# How the biaxial strain in the (010) plane controls the volume per atom of TiSn3Se4S4 (C2/m)

For TiSn3Se4S4 (C2/m), the volume per atom depends on the biaxial strain in the (010) plane. The aim is a volume per atom of 24.6 Å³, within 0.1 Å³. We calculate it with PBEsol in VASP. The choice of setting is limited. A run can be made at 0, +1, +2 and +3 % only.

The search starts at +2 %, which gives 24.3 Å³.

The current value is too low. We recall that stretching a crystal usually gives it more volume. This points to +3 % as the next setting, and the calculation gives 24.6 Å³. The result is close enough to 24.6 Å³. The search is complete after two runs.